Density of Mo (bcc) as a function of pressure

Calculations with PBE in the unnamed plane-wave code were used to determine the pressure at which the density of Mo (bcc) reaches 10.65 g/cm³, within 0.10 g/cm³. No settings other than -2, -1, 0, 3, 7, 15, 30, 50 and 75 GPa were considered in the calculations.

The first run, at 0 GPa, gives 10.09 g/cm³.

The next run used 15 GPa, which gave 10.63 g/cm³. This setting was chosen on the side indicated by physics, since pressure raises the density and the preceding value was too low.

The deviation from the target is within the tolerance. The search was therefore closed.